# Search among films with (100) faces for a target ionisation energy

Our aim was to identify, among 15 films with (100) faces, a crystal with an ionisation energy of 4.75 eV to within 0.10 eV. Each candidate's ionisation energy was calculated in turn with PBE in GPAW. We took the crystal structures as relaxed earlier with PBEsol. Previous calculations provide the band gap for all candidates, which are summarised in the table that follows.

```
candidate       crystal structure                    film  band gap (eV)
Si2CN4(100)                  Aea2                  11.0 Å          3.683
ZnCdHgTe3(100)               Imm2                   9.0 Å          1.166
SiGeSn2O8(100)               Cmm2                   9.6 Å          0.964
Ga3Sb2As(100)               I-4m2                   4.2 Å          0.782
Ga2InAs2P(100)              I-4m2                   8.1 Å          0.900
Ga3Bi2P(100)                 Imm2                   8.5 Å          0.609
Hf3Ti2O10(100)                  –  9 Å, Ti at the surface          1.576
GaNO4(100)                    I-4                   4.5 Å          3.261
Al2GaAsP2(100)               Imm2                  11.7 Å          1.126
LiZnPS4(100)                  I-4                  14.3 Å          2.616
TiSiO4(100)                  Cmmm                  12.5 Å          1.302
LaTaSi2O8(100)              I-4m2                   6.9 Å          3.246
Al2Ga3Sb5(100)               Imm2                   4.3 Å          1.230
Al2GaAs2P(100)               Imm2                   4.0 Å          1.870
Al4GaSb5(100)                Imm2                   8.7 Å          0.722
```

Earlier results for films with (100) faces show that those with a larger band gap mostly also have a higher ionisation energy, and this was used to guide the choice of candidates.

1. The first candidate was Al2GaAs2P(100), whose ionisation energy came out as 5.53 eV.
2. That was higher than wanted, so the search continued with Al2GaAsP2(100), which has a smaller band gap at 1.126 eV. Its result was 5.46 eV.
3. The result was too high. We therefore chose a candidate with a smaller band gap, Ga3Bi2P(100) with 0.609 eV, and obtained 4.41 eV.
4. The last two results, joined by a straight line, suggest a band gap of about 0.776 eV. The nearest remaining candidate is Ga3Sb2As(100) (0.782 eV), for which we found 4.79 eV.

With this result the sought crystal had been found, and no further candidates were examined.